### PbTiO3 (P4mm): finding the strain along [110] under uniaxial stress that gives the wanted refractive index

Which strain along [110] under uniaxial stress brings the refractive index of PbTiO3 (P4mm) to 2.68, give or take 0.01? The calculations below, done with PBEsol in Quantum ESPRESSO, settle it. Runs were only possible at 0, +1.5, +3 and +4.5 %, so the answer is limited to those points.

I began at 0 % and got 2.64. With the first run at the end of the range already too low, the search could only move one way. Running +3 % gave 2.71.

Drawing a straight line through the last two points puts the target near +1.7 %. At +1.5 %, the closest setting available, the result is 2.68. That is within tolerance of the target, so the search stops here.